### A search over crystals of space group I-4 that contain selenium for a chosen value of Debye temperature

To find a Debye temperature of 190.6 K, within 6.0 K, among 11 crystals of space group I-4 that contain selenium, we calculate the Debye temperature of single candidates in turn, with PBEsol in the unnamed code. We start from values of volume per atom that were already calculated for every candidate:

| candidate | volume per atom (Å³) |
|---|---|
| BaLiAgGeSe4 | 25.33 |
| GaCu2BSe4 | 18.93 |
| InCu2BSe4 | 20.13 |
| HfZnCu2Se4 | 22.36 |
| Al4SeC2S | 15.78 |
| ZnCu2SiSe4 | 20.73 |
| TlCu2BSe4 | 20.59 |
| MgZnCd2Se4 | 26.06 |
| AlCu2BSe4 | 18.84 |
| ZnAlGaSe4 | 23.55 |
| GaInAg2Se4 | 25.76 |

For crystals of space group I-4 that contain selenium, earlier results suggest that volume per atom and Debye temperature mostly move in opposite directions. A candidate with a larger volume per atom is therefore likely to have a lower Debye temperature, and we choose accordingly.

The first candidate is GaCu2BSe4, and its Debye temperature comes out as 324.9 K. This is too high, so we turn to a crystal with a larger volume per atom: HfZnCu2Se4, whose volume per atom is 22.36 Å³. It gives 189.1 K. That is close enough to the target of 190.6 K, so this crystal is our answer.